The bulk modulus of crystals of four elements: a search for a set value

Here we have 11 crystals of four elements. We want one whose bulk modulus is 175.62 GPa, give or take 7.00 GPa. The runs use r2SCAN in VASP 6.6.1, one candidate at a time. The table shows the formation energy for each candidate. These values come from earlier calculations.

```
candidate           formation energy (eV/atom)
Mg4AsBrCl4 (Amm2)                      −1.6309
Sc2AlInN4 (P2/m)                       −1.3409
Ba2ZrPbO6 (P4/mmm)                     −2.7966
TaPbAsO6 (P312)                        −2.0689
Ga4Te2SeS3 (Cm)                        −0.6808
Th2SiGeO8 (I-4m2)                      −3.3655
Y2CuAgO4 (P-6m2)                       −2.5890
MgBeCd2Te4 (P3m1)                      −0.5881
Sn3PbSe3S (P4/mmm)                     −0.4534
Ti2SiGeO8 (I-4m2)                      −2.7650
Be2SiSnAs4 (I-4)                       −0.2645
```

We choose the next candidate with a rule from earlier results. For crystals of four elements, the bulk modulus is mostly lower when the formation energy is higher. The search begins with Sn3PbSe3S, which gives 55.22 GPa. The value is below the target. Next comes TaPbAsO6, whose formation energy is lower at −2.0689 eV/atom. The result is 118.65 GPa. The result is too low. A crystal with a lower formation energy should help. We choose Ba2ZrPbO6, at −2.7966 eV/atom, and get 148.21 GPa. This lies below the target. So we move to a lower formation energy. Th2SiGeO8 has −3.3655 eV/atom and gives 173.61 GPa. It is within the tolerance, so the search ends with this crystal.